**Control of the volume per atom of Ti4AlN3 (P6_3/mmc) by biaxial strain in the (0001) plane**

Calculations with WC in SIESTA 5.4.2 were used to find the biaxial strain in the (0001) plane at which Ti4AlN3 (P6_3/mmc) has a volume per atom of 11.51 Å³, within 0.03 Å³. The calculations are limited to -2, -1, 0, +1 and +2 %.

The starting point was 0 %, which gave 11.17 Å³. So far the result is too low. It is known that stretching a crystal usually gives it more volume. The search therefore moves to +1 %. There the value is 11.33 Å³. A linear estimate from the last two runs places the target near +2.1 %. We used the nearest available setting, +2 %, and obtained 11.49 Å³. This lies within the tolerance of the target value. No further runs are needed.